## Crystals that contain barium: locating a crystal by its formation energy

The aim is to find, among 12 crystals that contain barium, one with a formation energy of −2.506 eV/atom (tolerance 0.100 eV/atom). Each candidate is calculated in turn with PBEsol in VASP 6.6.1. The mean nearest-neighbour distance of each candidate is known from earlier calculations:

| candidate | mean nearest-neighbour distance (Å) |
|---|---|
| BaLaPbPO6 (F-43m) | 2.025 |
| Ba3Si6N2O12 (P-3) | 1.779 |
| Ba2RuSnO6 (Fm-3m) | 2.186 |
| BaTi2O5 (C2) | 1.951 |
| BaMnSn2 (I4/mmm) | 2.979 |
| Ba2TaAlO6 (P4/mmm) | 2.133 |
| Ba3WSe6 (Fm-3m) | 2.793 |
| Ba2TiRuO6 (P4/mmm) | 2.145 |
| BaNa2SiSe4 (I-42m) | 2.548 |
| CsBaBr3 (Pnma) | 3.254 |
| BaCdFeH6 (F-43m) | 1.808 |
| Ba3CaRu2O9 (P-3m1) | 2.133 |

Among crystals that contain barium, a larger mean nearest-neighbour distance has mostly gone with a higher formation energy in earlier results, so the search uses that. BaNa2SiSe4 first: −1.162 eV/atom. That is above target. Next is BaTi2O5, with a smaller mean nearest-neighbour distance of 1.951 Å. Result: −3.208 eV/atom. Fitting a line through the last two results gives a mean nearest-neighbour distance of roughly 2.156 Å. Of the remaining crystals, Ba2TiRuO6 comes closest with 2.145 Å, and gives −2.553 eV/atom. This crystal meets the target within the tolerance. Total: three runs.